Here the search runs over 12 crystals of space group Pnma that contain carbon: the aim is a volume per atom of 11.29 Å³, within 0.30 Å³, and each candidate is calculated on its own with PBE in VASP.

The table below gives the mean atomic mass, already known, for each of the candidates.

| candidate | mean atomic mass (u) |
|---|---|
| SrFePd3C | 79.1 |
| BaNiPd3C | 87.9 |
| CdCO3 | 34.5 |
| NbMnBC | 42.7 |
| HfCrC | 80.8 |
| FeRhC | 56.9 |
| HfMoC | 95.5 |
| HfWC | 124.8 |
| MnNi3C3 | 38.1 |
| Er2FeBC | 82.6 |
| MgCO3 | 16.9 |
| TmCrC2 | 61.2 |

Previous results for crystals of space group Pnma that contain carbon suggest a useful rule: where the mean atomic mass is higher, the volume per atom is mostly larger too. The search makes use of this. The first candidate is FeRhC, with a volume per atom of 10.11 Å³. To bring the value up, the next choice has a higher mean atomic mass: TmCrC2, at 61.2 u, giving 11.45 Å³. With that result, the search has found its crystal, after two runs.